## GaAs (zinc blende): setting the longitudinal speed of sound by changing the share of Ga replaced by In

For GaAs (zinc blende), the share of Ga replaced by In is changed until the longitudinal speed of sound is 3.704 km/s, within 0.040 km/s. All runs are done with SevenNet-0 in SevenNet. Only the values 0, 25, 50, 75 and 100 % can be sampled in the calculations.

A first run at 25 % yields 4.009 km/s.

The value is too high. With one run, the direction is not yet known. A second run at 50 % gives 3.808 km/s.

The value moved toward the target but did not reach it. The next run goes further, to 75 %. It gives 3.712 km/s.

The value is within the tolerance. No further runs are needed. The search took three runs.

The table below lists all runs in the order in which they were made.

```
share replaced (%)  longitudinal speed of sound (km/s)
25                                               4.009
50                                               3.808
75                                               3.712
```